**Adjustment of biaxial strain in the (001) plane to obtain a prescribed band gap for BeSe (zinc blende)**

It is to be determined at which biaxial strain in the (001) plane the band gap of BeSe (zinc blende) reaches 2.94 eV, within 0.01 eV. This is answered by calculations with rSCAN in VASP 6.6.1. Runs are restricted to the settings -2.25, -1.5, -0.75 and 0 %.

The first run is made at 0 % and gives 3.09 eV.

The first run was made at the extreme setting of the range, and the value obtained there was too high. Only settings on one side remain, so -1.5 % is run next. It gives 2.94 eV.

The search therefore ends, the target of 2.94 eV having been reached within the tolerance after two runs.